# Finding the strain along [001] under uniaxial stress that gives LaC2 (I4/mmm) a chosen Fermi velocity

At which strain along [001] under uniaxial stress does the Fermi velocity of LaC2 (I4/mmm) reach 7.617 ×10⁵ m/s within 0.010 ×10⁵ m/s? Determined by calculations with WC in SIESTA 5.4.2. Runs are possible only at -0.8, 0, +0.8 and +1.6 %.

Starting at -0.8 %, the result is 7.657 ×10⁵ m/s.

0 % is tried next, as the first run, made at the outermost setting, came out too high and left settings on one side only. Result: 7.584 ×10⁵ m/s. The available settings cannot reach 7.617 ×10⁵ m/s within tolerance. It falls between the results for the neighbours -0.8 % and 0 %, of which 0 % is nearer at 7.584 ×10⁵ m/s. Linear interpolation suggests a setting of about -0.36 %.